A crystal with a bulk modulus of 118.4 GPa, within a tolerance of 6.0 GPa, is sought among 10 crystals of four elements. Calculations are performed one crystal at a time, with PET-OMat-S in UPET.

The table below lists the volume per atom of the candidates, as determined in earlier calculations.

```
candidate    structure  volume per atom (Å³)
TiNb3Al2Rh6      P-3m1                15.420
Li2TiCoAs2       P-4m2                15.977
Ti3Nb2WN6         Cmmm                10.273
Mn4AlCuSe8       F-43m                21.370
Al3Ga2As4P         R3m                23.065
Sn2Pb3Se2S3       C2/m                27.404
Pt2WSnS8          C2/m                22.234
MgVPBr          P4/mmm                19.215
ZnCdW2O8            P2                12.437
Zn2Cd6Se5S3         Cm                26.891
```

Earlier results for crystals of four elements show that those with a larger volume per atom mostly have a lower bulk modulus. This is used to guide the choice of candidates.

The search begins with Mn4AlCuSe8, giving 65.5 GPa. As the last result is too low, Li2TiCoAs2, with a smaller volume per atom (15.977 Å³), was calculated next and gave 58.0 GPa. Contrary to expectation, Li2TiCoAs2 gave a result further from the target, so the volume per atom cannot serve as the sole guide. Further candidates are considered. To bring the value up, the next pick had a smaller volume per atom. It was ZnCdW2O8, whose volume per atom was 12.437 Å³, and the result was 121.2 GPa. The target is met by ZnCdW2O8, at 121.2 GPa. The search required three runs.